Of 12 crystals of space group C2/m that contain tungsten, we looked for one with a formation energy of −0.3067 eV/atom to within 0.0200 eV/atom, calculating the formation energy with MACE-MPA-0 in MACE 0.3.16 for one candidate at a time.

The volume per atom of each candidate was known from earlier calculations:

```json
[
  {"candidate": "Ti2W3", "volume per atom (Å³)": 16.05},
  {"candidate": "Ta6WC7", "volume per atom (Å³)": 11.08},
  {"candidate": "TaWC2", "volume per atom (Å³)": 10.90},
  {"candidate": "Ta3WC4", "volume per atom (Å³)": 11.03},
  {"candidate": "Ta6WSi7", "volume per atom (Å³)": 15.74},
  {"candidate": "NbW6", "volume per atom (Å³)": 16.31},
  {"candidate": "CrWSi4", "volume per atom (Å³)": 12.86},
  {"candidate": "Ta6WGe7", "volume per atom (Å³)": 17.75},
  {"candidate": "NbW2Si6", "volume per atom (Å³)": 13.79},
  {"candidate": "NbW4Mo", "volume per atom (Å³)": 16.33},
  {"candidate": "W5Te8", "volume per atom (Å³)": 23.98},
  {"candidate": "TiAl6W", "volume per atom (Å³)": 14.89}
]
```

For crystals of space group C2/m that contain tungsten, a larger volume per atom had mostly come with a higher formation energy in earlier results, so the search followed that trend.

The formation energy of Ta6WC7, the first candidate, was −0.5325 eV/atom.

Too low: the next choice was TiAl6W, whose volume per atom was larger at 14.89 Å³. The result was −0.2981 eV/atom.

It met the target of −0.3067 eV/atom, so no further crystals were examined.